**Finding the share of Si replaced by Ge at which Si3C2 (Cm) reaches a given lattice parameter c**

Consider Si3C2 (Cm). Calculations with PBE in GPAW 26.7.0 are used to find the share of Si replaced by Ge at which its lattice parameter c equals 4.77 Å, to within 0.01 Å. The setting cannot be varied freely here, because results can be obtained at 0, 16.7, 66.7, 83.3 and 100 % and at no other values.

Starting at 66.7 %, we find 4.82 Å. We are above the target and do not yet know the direction to move in, so we calculate at 100 % as well and get 4.87 Å.

The straight line through the two latest runs meets the target at about 33 %. Taking the nearest available setting, 16.7 %, we find 4.77 Å. This is within the tolerance of the target, so the search ends here.